This workflow searches 10 crystals of three elements for a minimum direct gap of 2.40 eV, accepting results within 0.10 eV. Each candidate is calculated in turn with HSE03 in VASP. The crystal structures were relaxed beforehand with PBEsol. Each candidate's mean atomic mass has already been determined and is shown in the following table.

| candidate | structure | mean atomic mass (u) |
|---|---|---|
| Zr3TiSe8 | Pmm2 | 79.4 |
| Zn4Te3Se | P-4m2 | 90.4 |
| LiMgAs | half-Heusler | 35.4 |
| HfTiO4 | Pmc2_1 | 48.4 |
| Si3Ge3N8 | Pm | 29.6 |
| BaSnS3 | P6_3/mmc | 70.4 |
| CsCu2Br3 | Cmcm | 83.3 |
| TiGeO4 | Pnc2 | 30.7 |
| LuPdSb | half-Heusler | 134.4 |
| KCu3S2 | C2/m | 49.0 |

For crystals of three elements, earlier calculations indicate that a smaller minimum direct gap mostly accompanies a higher mean atomic mass. The candidates are ranked accordingly.

1. We begin with TiGeO4, which gives 4.13 eV.
2. Since the value is too high, BaSnS3 is tried next because of its higher mean atomic mass of 70.4 u. Its result is 1.14 eV.
3. A straight line through the last two results puts the target at a mean atomic mass of about 53.7 u. Of the remaining candidates, KCu3S2 comes closest (49.0 u), and it gives 1.45 eV.
4. As the value falls short of the target, a crystal with a lower mean atomic mass is chosen next. This is LiMgAs, at 35.4 u, and the result is 2.34 eV.

The result for LiMgAs, 2.34 eV, lies close enough to 2.40 eV, and the search ends after four runs.